Finding the biaxial strain in the (10-10) plane that gives ZnCd2Hg3Te6 (P3m1) a target mean nearest-neighbour distance

For ZnCd2Hg3Te6 (P3m1), we search for the biaxial strain in the (10-10) plane that gives a mean nearest-neighbour distance of 2.8076 Å within 0.0010 Å, using r2SCAN in VASP 6.6.1. Runs exist only at the following settings: 0, +1.2, +2.4 and +3.6 %.

At 0 %, the first calculation yields 2.7923 Å. The value so far is too low. Since stretching a crystal usually moves its atoms apart, the search moves to +2.4 %, which gives 2.8081 Å. This value falls within the tolerance of the target, so the search ends here after two runs. Interpolating between runs puts exactly 2.8076 Å at about +2.32 %.